The task is to find the biaxial strain in the (0001) plane at which CdAs2O6 (P-31m) has a volume per atom of 11.676 Å³. A deviation of 0.030 Å³ is allowed. Each run is a calculation with PET-OMAD-S, done in UPET. Only the following settings can be computed: 0, +1, +2 and +3 %.

At 0 %, the first calculation gives 11.334 Å³. We have a value that is too low. It is known that stretching a crystal usually gives it more volume. This points to +1 % as the next setting. That run gives 11.460 Å³. Draw a straight line through the last two results. It meets the target near +2.7 %. We run at +3 %, the closest setting. The result is 11.730 Å³. The target falls between the values at +1 % and +3 %. The next setting, +2 %, lies between them. It gives 11.592 Å³. No setting meets the tolerance. The target 11.676 Å³ falls between the results for +2 % and +3 %, which are neighbouring settings. The closer of the two is +3 %. It gives 11.730 Å³. A linear estimate puts the target at about +2.6 %.